We calculate the minimum direct gap of ZnO (zinc blende) with LDA in CP2K 2026.2 at several values of the biaxial strain in the (111) plane until it equals 0.578 eV within 0.007 eV. The available settings are -1.5, 0, +1.5 and +3 %, and no others.

Start at +3 %, which gives 0.507 eV. Since the first run, at an end setting, already gave a value that is too low, only one side is left. Next: +1.5 %, giving 0.575 eV. This matches 0.578 eV within the tolerance. The search ends after two runs.